Runs with PBEsol+D3(BJ) in SIESTA 5.4.2 were carried out on LaAlO3 (R-3c) to find the biaxial strain in the (0001) plane that gives a volume per atom of 10.387 Å³, within 0.040 Å³. For this question, results can be obtained at -4.5, -3, -1.5 and 0 % only.

A first run was made at 0 %, giving 10.603 Å³. Because stretching a crystal usually gives it more volume, a value that is too high indicates on which side the next setting should lie. The run is therefore made with -1.5 %. It gives 10.359 Å³. The tolerance is met, so the search is ended here. By interpolation between the runs, a value of exactly 10.387 Å³ is expected at about -1.33 %.